This search looks for the strain along [010] under uniaxial stress that brings the density of TiSi2 (Fddd) to 4.23 g/cm³ within 0.01 g/cm³, using VASP with PBEsol. You can choose from -1.5, -0.75, 0, +0.75 and +1.5 %. Other settings cannot be run.

We start at 0 % and get 4.17 g/cm³.

The current result is too low. It is known that stretching a crystal usually lowers its density, so the search continues with -0.75 %. This gives 4.20 g/cm³.

From the last two runs, a linear estimate lands at about -1.50 %. The closest setting we have is -1.5 %. There the value is 4.23 g/cm³.

Since the value is within the tolerance, the workflow stops at this point.